Matching a target minimum direct gap within crystals of three elements

Task: among 11 crystals of three elements, find one with a minimum direct gap of 2.5 eV, within 0.2 eV. I compute one candidate at a time, using HSEsol in VASP. Structural relaxation was done separately, with PBEsol.

Each candidate with its known mean atomic mass:

| candidate | structure | mean atomic mass (u) |
|---|---|---|
| In5CuSe8 | P-42m | 90.67 |
| SrSeO3 | P2_1/m | 42.92 |
| SiGe2Sn | P-4m2 | 73.01 |
| Mg2SiS4 | spinel | 29.28 |
| GaAlP2 | R3m | 39.66 |
| Mg3ZnO4 | Cmmm | 25.29 |
| HfSi5Ge6 | P3m1 | 62.89 |
| Rb2Pt3S4 | Fmmm | 98.27 |
| ScAlO3 | R3c | 23.99 |
| CsTlF2 | P4/mmm | 93.82 |
| TiSnO3 | P4mm | 42.91 |

Among crystals of three elements, a higher mean atomic mass has mostly gone with a smaller minimum direct gap in earlier results. This guides my choice.

First candidate: ScAlO3. Result: 6.8 eV. Too high. Moving to a higher mean atomic mass, the next choice is CsTlF2 (93.82 u), which yields 4.4 eV. That is above the target. Next is Rb2Pt3S4, with a higher mean atomic mass of 98.27 u. Result: 2.5 eV. That is the crystal sought. I needed three runs to find it.